The question is at which uniaxial strain along x the volume per atom of ZnS (wurtzite) comes to 19.93 Å³, within 0.03 Å³. It is settled by PBE calculations run in the unnamed code. Runs are possible only at -3, -2.4, -1.8, -1.2, -0.6 and 0 %.

Run one is at -1.8 % and gives 19.82 Å³. Stretching a crystal usually gives it more volume. With the current value too low, that points to 0 %, which gives 20.18 Å³.

The last two runs give a linear estimate of about -1.25 %. Nearest available: -1.2 %, with 19.94 Å³. Done. At -1.2 % the result is 19.94 Å³, within range of 19.93 Å³, after three runs.

Table of these runs, chronological:

```
strain (%),volume per atom (Å³)
-1.8,19.82
0,20.18
-1.2,19.94
```